### Search for the biaxial strain in the (0001) plane at which MoN (P6_3/mmc) reaches a target volume per atom

The volume per atom of MoN (P6_3/mmc) is to reach 10.11 Å³, within 0.03 Å³, by choice of the biaxial strain in the (0001) plane. Runs use PBEsol in VASP 6.6.1. Calculations can be run at -2, -1, 0, +1 and +2 % only.

First run at 0 %: 9.83 Å³.

The current value is too low. It is known that stretching a crystal usually gives it more volume. The next setting is therefore +2 %, giving 10.11 Å³.

That is close enough to the target, so the search stops here.